Among 8 crystals of space group P-4m2 that contain carbon, the aim is one with a lattice parameter a of 4.107 Å, give or take 0.020 Å. The lattice parameter a is calculated with PBEsol in CP2K 2026.2 for one candidate after another. The table below lists the mean atomic mass of each candidate, known beforehand.

| candidate | mean atomic mass (u) |
|---|---|
| ScInSnC2 | 60.50 |
| SiC3 | 16.03 |
| ScZnInC2 | 49.84 |
| Si7C | 26.08 |
| ScInHgC2 | 76.88 |
| ScInCdC2 | 59.24 |
| Si3C | 24.07 |
| GePb4C3 | 117.18 |

Earlier results for crystals of space group P-4m2 that contain carbon show that those with a higher mean atomic mass mostly have a larger lattice parameter a as well, which helps guide the choice.

The first candidate is ScZnInC2, and its lattice parameter a comes out as 3.776 Å. Since the value is below the target, ScInSnC2 follows, its mean atomic mass of 60.50 u being higher. It returns 4.116 Å. That matches the target of 4.107 Å, so this crystal is the one sought.